### Screening crystals of three elements for a required formation energy

We look among 17 crystals of three elements for one with a formation energy of -1.61 eV/atom, to within 0.10 eV/atom. Each candidate is calculated separately with PBE+U in VASP 6.6.1.

The table below lists the volume per atom of each candidate, taken from earlier calculations.

| candidate | structure | volume per atom (Å³) |
|---|---|---|
| V2Pb3O7 | Ccce | 14.10 |
| Fe2Bi3O7 | Cc | 14.36 |
| Na3V3O8 | P-3m1 | 13.45 |
| Mn3AgO4 | R-3c | 11.95 |
| Gd6GaRu2 | Immm | 26.23 |
| PrCrO3 | Pnma | 12.14 |
| GdNi4Sn2 | P4_2/mnm | 16.61 |
| Al3NiO6 | Pc | 8.99 |
| Eu5NiPb3 | P6_3/mcm | 33.44 |
| Sr3Eu2Ga9 | R-3m | 24.17 |
| CoCu5O4 | Aea2 | 12.49 |
| CoCu2F5 | C2/c | 12.35 |
| Cr8AgO13 | R-3 | 11.18 |
| EuCu9Sn4 | I4/mcm | 17.00 |
| Li5Fe7O12 | C2 | 9.38 |
| Eu3Mg3Sb4 | I-43d | 29.86 |
| LiEuIr | Pnma | 20.56 |

We rely on a trend seen earlier for crystals of three elements: where the volume per atom is larger, the formation energy is mostly higher as well. This helps decide which candidate comes next.

1. Starting with LiEuIr, we obtain -0.09 eV/atom.
2. To bring the value down toward the target, we try a smaller volume per atom. Al3NiO6, at 8.99 Å³, gives -2.79 eV/atom.
3. According to a straight line through the two most recent results, the target corresponds to a volume per atom of about 14.05 Å³. The candidate closest to this value is V2Pb3O7, with 14.10 Å³, and it produces -1.96 eV/atom.
4. A straight line through the last two results suggests a volume per atom near 16.25 Å³. GdNi4Sn2, at 16.61 Å³, is the nearest remaining candidate and yields -0.28 eV/atom.
5. The last two results, joined by a straight line, indicate a volume per atom of about 14.62 Å³. The next candidate is therefore Fe2Bi3O7, whose volume per atom of 14.36 Å³ is closest, and the calculation gives -1.56 eV/atom.

This is close enough to the target, and the search among the candidates ends here after five runs.